Setting the minimum direct gap of KAlSiO4 (P6_3) by varying the biaxial strain in the (0001) plane

Calculations with PBEsol in VASP are used to find the biaxial strain in the (0001) plane at which the minimum direct gap of KAlSiO4 (P6_3) equals 4.682 eV within 0.020 eV. Runs are restricted to -2, -1, 0, +1 and +2 %, and the search is confined to these settings.

Starting at 0 %, the result is 4.614 eV. That lies below the target. To find the direction, a second run is made at +1 %, and it gives 4.526 eV. A linear estimate puts the target at roughly −0.8 %, so the next run is at −1 %, the closest setting. It gives 4.694 eV. That meets the target: at −1 %, the result is 4.694 eV, after three runs.